This section finds the biaxial strain in the (0001) plane giving ZnCdSeS (R3m) a strain normal to the plane of 0.271 %, within 0.070 %, using PET-OMat-S calculations in UPET 0.3.1. Runs exist for -1, -0.5, +0.5 and +1 % only. Other settings are not covered.

A first calculation at −1 % gives 0.654 %.
+0.5 % is chosen next. The value so far is too high, and a crystal that is stretched in a plane usually gets thinner across it. The run with +0.5 % gives −0.336 %.
The last two runs, joined by a straight line, give an estimate of −0.42 %. At −0.5 %, the nearest setting available, the result is 0.318 %.
The result matches 0.271 % within the tolerance. The search ends after three runs.